Searching films with (10-10) faces for one with the wanted ionisation energy

My goal was to find, among 12 films with (10-10) faces, one whose ionisation energy comes to 6.01 eV within 0.08 eV. I ran PBEsol calculations in GPAW for one candidate at a time. I should mention that the geometries were relaxed beforehand with PBE.

Earlier calculations give the band gap for each candidate, as follows:

```
candidate	crystal structure	film	band gap (eV)
LuF3(10-10)	P-3m1	13.4 Å	6.6
Al5GaAs6(10-10)	P31m	6.1 Å	0.9
PbSnS2(10-10)	R-3m	7.3 Å	0.8
Zn4TeS3(10-10)	–	13 Å, Te at the surface	0.7
Sc2GaN3(10-10)	P-3m1	5.5 Å	2.0
CdSe(10-10)	wurtzite	15.2 Å	0.9
Li4Cl3F(10-10)	–	14 Å, F at the surface	5.7
Cd3Te2Se(10-10)	–	12 Å, Se at the surface	1.1
ScAl2Ga3N6(10-10)	P31m	9.8 Å	2.2
ZnO(10-10)	wurtzite	11.4 Å	0.9
GaAs(10-10)	wurtzite	10.5 Å	0.9
ZnSe(10-10)	wurtzite	7.0 Å	1.8
```

For films with (10-10) faces, previous results suggest that a larger band gap tends to mean a higher ionisation energy, and I picked candidates accordingly. First up was Al5GaAs6(10-10), at 5.46 eV. That was too low. I tried Sc2GaN3(10-10) next, with a band gap of 2.0 eV, which is larger, and found 5.42 eV. Sc2GaN3(10-10) went the wrong way, contrary to what I expected from its band gap. So band gap is only part of the picture, and I continued. As the last result was too low, the search moved to a larger band gap and took Li4Cl3F(10-10) (5.7 eV), giving 7.04 eV. The result exceeded the target, and a candidate with a smaller band gap was chosen, ScAl2Ga3N6(10-10) at 2.2 eV. This gave 6.02 eV. That makes this the crystal I was after, matching 6.01 eV closely enough.